Calculations with AM05 in VASP 6.6.1 are used to locate the pressure at which SrNbSeO2 (P4/mmm) has a lattice parameter c of 4.92 Å, within 0.01 Å. Calculations are available only at 0, 5, 10 and 15 GPa.

The initial run is made at 10 GPa and gives 4.99 Å. It is known that pressure usually shortens the lattice parameters. Given a result that is too high, the search continued with 15 GPa, which gave 4.92 Å. The value falls within the tolerance, which ends the search after two runs.